At which biaxial strain in the (0001) plane does the density of AlBPN (P3m1) reach 2.838 g/cm³, within 0.006 g/cm³? Calculations with PBE in Quantum ESPRESSO 7.5 answer this. Sampling is restricted to 0, +0.8, +1.6 and +2.4 %, with nothing in between.

A first calculation at 0 % returns 2.953 g/cm³.

It is known that stretching a crystal usually lowers its density. With the current value too high, that points to +0.8 %, and the run there gives 2.913 g/cm³.

By a linear estimate, the target lies at about +2.30 %. Running at the nearest setting, +2.4 %, yields 2.836 g/cm³.

The target of 2.838 g/cm³ is met within the tolerance, and the search is complete after three runs.